I looked for one of 11 crystals of space group Cc with a formation energy of −1.0319 eV/atom within 0.0600 eV/atom, calculating the candidates one by one with PBE in VASP. The candidates' mean nearest-neighbour distances, from calculations done earlier, are set out in this table:

<table>
<tr><th>candidate</th><th>mean nearest-neighbour distance (Å)</th></tr>
<tr><td>NbAsO5</td><td>1.806</td></tr>
<tr><td>GeCO4</td><td>1.515</td></tr>
<tr><td>Al2GaP3</td><td>2.383</td></tr>
<tr><td>CuPdIr2B2</td><td>2.143</td></tr>
<tr><td>Al2Se3</td><td>2.386</td></tr>
<tr><td>BiSbTe3</td><td>2.939</td></tr>
<tr><td>ScAl2N3</td><td>1.929</td></tr>
<tr><td>Hf3MoN2</td><td>2.187</td></tr>
<tr><td>TiSiO4</td><td>1.691</td></tr>
<tr><td>ScInTe3</td><td>2.831</td></tr>
<tr><td>Cd3TeSeS</td><td>2.640</td></tr>
</table>

Within crystals of space group Cc, earlier results point to a higher formation energy for those with a larger mean nearest-neighbour distance in most cases, so I used that as a guide.

1. I started with ScAl2N3, which came out at −1.4561 eV/atom.
2. The value falls short, which calls for a larger mean nearest-neighbour distance. Hf3MoN2, with 2.187 Å, gave −1.0622 eV/atom.

This crystal fits the target, so no further candidates needed checking.